Sought: the biaxial strain in the (100) plane that gives Zr4HfN5 (I4/m) a mean nearest-neighbour distance of 2.2765 Å ± 0.0010 Å. Method: revPBE. Program: SIESTA 5.4.2. Calculations are available only at 0, +1.2, +2.4 and +3.6 %.

An initial calculation at 0 % gives 2.2846 Å. Run 1 was placed at a boundary setting and returned a value above the target. All remaining candidates lie on one side of it. The next run, at +2.4 %, returned 2.2807 Å. A further step in the same direction, to +3.6 %, gives 2.2739 Å. Neither +2.4 % nor +3.6 % gives a result within the tolerance, although the target 2.2765 Å lies between their results and no setting lies between them. The better of the two is +3.6 %, at 2.2739 Å. The linear estimate for the target is about +3.1 %.